Calculations with PET-OMat-S, carried out in UPET, were used to determine the strain along [100] under uniaxial stress at which the volume per atom of TaNbRu6 (P4/mmm) equals 14.84 Å³ within 0.01 Å³. Calculations are available only at the following settings: -1.5, -0.75, 0, +0.75 and +1.5 %.

The search begins at 0 %, where the result is 14.81 Å³. As stretching a crystal usually gives it more volume, and the value obtained so far was too low, the search continued with +1.5 %. The result was 14.87 Å³. A straight line through the last two runs reaches the target at about +0.75 %. The nearest available setting is +0.75 %, which gives 14.84 Å³. This is within the tolerance, and the search ends here.